Using PET-OMat-S+D3(BJ) in UPET, we go through 12 crystals that contain magnesium one by one, looking for a Debye temperature of 195.4 K within 6.0 K.

For every candidate, the mean atomic mass is known in advance. Here they are:

| candidate | mean atomic mass (u) |
|---|---|
| Mg5Zn3Te2Se6 (P1) | 65.4 |
| Mg3ZnO4 (P4/mmm) | 25.3 |
| Mg3PbSe4 (P-43m) | 74.5 |
| MgCdSn2P4 (I-4) | 62.3 |
| MgSn2I3Br3 (P-31m) | 98.0 |
| Mg3Zn3Te5Se (P31m) | 82.2 |
| Mg3HgSe4 (P-43m) | 73.7 |
| Mg3Zn3TeSe5 (P31m) | 66.0 |
| Mg3Zn5Te2Se6 (P1) | 70.6 |
| MgZn2SeS2 (P3m1) | 49.7 |
| MgZn2Al3Sb3Te3 (Cm) | 82.0 |
| MgCd6Hg5Te6S6 (P31m) | 110.8 |

Past results for crystals that contain magnesium point the way: a higher mean atomic mass has mostly come with a lower Debye temperature, and the choice follows from that.

First up is Mg5Zn3Te2Se6, with a Debye temperature of 223.9 K.

Being too high, this points towards a higher mean atomic mass. The candidate Mg3Zn5Te2Se6, with a mean atomic mass of 70.6 u, gives 232.3 K.

The result for Mg3Zn5Te2Se6 moved away from the target, against the rule of thumb, so the mean atomic mass is clearly not all that counts. We carry on with the search. Being too high, this points towards a higher mean atomic mass. The candidate Mg3PbSe4, with a mean atomic mass of 74.5 u, gives 85.2 K.

Too low a value calls for a lower mean atomic mass. The candidate Mg3HgSe4, with 73.7 u, is calculated next and gives 192.9 K.

This crystal meets the requirement, which finishes the search after four runs.